The 11 candidates are crystals of space group P-3m1, and the aim is a minimum optical phonon frequency of 126 cm⁻¹ within 4 cm⁻¹. Calculations use PET-OMat-S in UPET 0.3.1, one candidate per run. Known bulk modulus of the candidates, from previous calculations:

\begin{tabular}{lr}
\hline
candidate & bulk modulus (GPa) \\
\hline
Cu5AuSn6 & 72 \\
Al3Co2 & 136 \\
MgTl2C2 & 54 \\
Al2PdGe2 & 77 \\
InAuSn2 & 30 \\
TaV5Si2C4 & 218 \\
Ni3RuSi2 & 222 \\
Ta2Mo & 208 \\
Hf4Al2CN & 142 \\
Hf3Al2W3C4 & 197 \\
Ta4V6SiPb & 178 \\
\hline
\end{tabular}

Earlier results for crystals of space group P-3m1 show that those with a higher bulk modulus mostly have a higher minimum optical phonon frequency. This was used to guide the choice.

The search starts with Ta4V6SiPb, for which a minimum optical phonon frequency of 73 cm⁻¹ is obtained. The value lies below the target. A higher bulk modulus is therefore sought, and Ni3RuSi2, at 222 GPa, gives 140 cm⁻¹. The result is too high, so a crystal with a lower bulk modulus is taken next: Ta2Mo, with 208 GPa. It gives 124 cm⁻¹. The target of 126 cm⁻¹ is met by this crystal. The search is complete after three runs.